The task is to find the biaxial strain in the (001) plane at which Si2GeO6 (C222) has an in-plane stress of -1.08 GPa. A deviation of 0.20 GPa is allowed. Each run uses PET-OMAD-S+D3(BJ) in UPET. Settings in between cannot be run. The allowed settings are -2, -1, +1 and +2 %.

A first run at +2 % gives 2.16 GPa. The last result was too high. The next step follows from the fact that more stretching needs more tensile stress. We therefore try -1 %. The run gives -1.04 GPa. The result agrees with -1.08 GPa within the tolerance. The search ends after two runs.